## Searching over thickness of a film with (11-20) faces for a target minimum direct gap in InAs (wurtzite)

Our question: at what thickness of a film with (11-20) faces does the minimum direct gap of InAs (wurtzite) reach 1.18 eV, within 0.04 eV? We answer it with LDA calculations in SIESTA. The answer must come from the settings we can actually run. Those are 4.3, 6.4, 8.6 and 10.7 Å, and only those.

Our starting point is 6.4 Å. There the value is 1.26 eV. That is too high. One run does not tell us which way to go. So we make a second run, at 4.3 Å. It gives 1.74 eV.

That moved us away from the target. We turn around and try 8.6 Å. The result is 1.17 eV. That is within the tolerance, so the search ends.